Which of the crystals that contain carbon has the wanted minimum direct gap

There are 10 crystals that contain carbon to choose from, and the goal is a minimum direct gap of 6.74 eV within 0.20 eV. Candidates are calculated in turn with SCAN in VASP 6.6.1. All geometries come from an earlier relaxation with r2SCAN.

For each candidate the mean atomic mass is already available, as listed here.

```
candidate         mean atomic mass (u)
Na2PtC2 (P-3m1)                   53.0
HfSi2C3 (I-4m2)                   45.1
Ca4CBr4 (I4/mmm)                  54.7
TiSiC2 (P3m1)                     25.0
SiC (wurtzite)                    20.0
ZrGeC2 (R3m)                      47.0
ZrSiC2 (R3m)                      35.8
Al4C3 (R-3m)                      20.6
Si2CO6 (C222)                     18.2
MnCO3 (R-3c)                      23.0
```

Among crystals that contain carbon, a higher mean atomic mass has mostly gone with a smaller minimum direct gap in earlier results, so the next candidate is chosen accordingly. The first candidate is Al4C3, with a minimum direct gap of 2.34 eV. Too low. The next candidate is Si2CO6, whose mean atomic mass is lower at 18.2 u, and it gives 6.75 eV. That matches the target within the tolerance, so the search stops with this crystal.